r2SCAN+D4 calculations in VASP 6.6.1 locate the strain along [001] under uniaxial stress that gives LuF3 (ReO3 type) a density of 4.88 g/cm³, within 0.01 g/cm³. The setup permits calculations at -1.2, 0, +1.2 and +2.4 % and at no other settings.

The first run, at 0 %, gives 4.94 g/cm³. The current result is too high, and stretching a crystal usually lowers its density. The search therefore tries +2.4 % next and obtains 4.83 g/cm³. The linear estimate from the last two runs puts the target near +1.3 %. We run the closest setting, +1.2 %, and get 4.88 g/cm³. That meets the target of 4.88 g/cm³ within the tolerance, and the search stops.

The table below gives the full sequence of runs, in the order in which we made them.

| strain (%) | density (g/cm³) |
|---|---|
| 0 | 4.94 |
| 2.4 | 4.83 |
| 1.2 | 4.88 |